We determine the biaxial strain in the (010) plane for which the density of ZrHfTi2N2 (P2_1) equals 7.785 g/cm³ within 0.008 g/cm³, and we do so by running PET-OMat-S calculations in UPET. The calculations are possible at -3.6, -2.4, -1.2 and 0 % and at no other setting.

We begin with a run at 0 %, which gives 7.681 g/cm³.

The current value is too low, and stretching a crystal usually lowers its density. The next setting is therefore −1.2 %. It returns 7.730 g/cm³.

A straight line through the last two runs reaches the target at about −2.5 %. The nearest available setting is −2.4 %, which gives 7.785 g/cm³.

The result falls within the tolerance, so no further run is needed.